The strain along [010] under uniaxial stress at which the density of Y6GaInN8 (C2/m) equals 6.562 g/cm³ within 0.005 g/cm³ is sought. Calculations are carried out with LDA in VASP 6.6.1. Calculations can be performed only at -1.6, -0.8, 0, +0.8 and +1.6 %.

The first run is made at 0 % and gives 6.542 g/cm³. Because stretching a crystal usually lowers its density and the current value is too low, −0.8 % is chosen for the next run. It yields 6.564 g/cm³. With this result inside the tolerance, the search is complete after two runs. If the results are interpolated, a value of exactly 6.562 g/cm³ corresponds to a setting of about −0.727 %.